This search determines the biaxial strain in the (0001) plane that gives Ru (hcp) a maximum zone-centre phonon frequency without LO shift of 262 cm⁻¹ within 1 cm⁻¹. Each run is a PBEsol calculation in Quantum ESPRESSO. The available settings are limited to -1.6, -0.8, 0, +0.8 and +1.6 %.

At 0 %, the first calculation gives 265 cm⁻¹. The value is too high. A single run gives no direction, so a second run follows at -0.8 %, giving 262 cm⁻¹. This meets the target within the tolerance. The search ends after two runs.